Finding a target bulk modulus among crystals of four elements

Which of these 10 crystals of four elements has a bulk modulus of 147 GPa, to within 9 GPa? We find out by calculating candidates one after another with PET-OMat-S in UPET.

Here is the volume per atom of each candidate, taken from earlier calculations:

| candidate | structure | volume per atom (Å³) |
|---|---|---|
| Co3Ge2SeS | R3m | 14.47 |
| V2IrRuO6 | R3 | 10.70 |
| Cs2Rb2Au7Sn2 | R3m | 32.44 |
| Ta2Nb2CN2 | Pmm2 | 12.27 |
| AlGaAsP | I2_12_12_1 | 22.21 |
| Ta3Nb3C2N4 | C2 | 11.85 |
| BaZrGa2O6 | P4/mmm | 11.76 |
| CoNiRuSi6 | P3m1 | 13.79 |
| Ta2CrMoP4 | Pm | 15.02 |
| NiAgAsBr | R3m | 20.16 |

Within crystals of four elements, the bulk modulus is mostly lower when the volume per atom is larger, based on earlier results. We lean on that here. The first candidate is V2IrRuO6, and its bulk modulus comes out at 208 GPa. Too high. Next is Ta2CrMoP4, whose volume per atom is larger at 15.02 Å³, and it gives 141 GPa. That matches the target of 147 GPa, and the search ends with this crystal.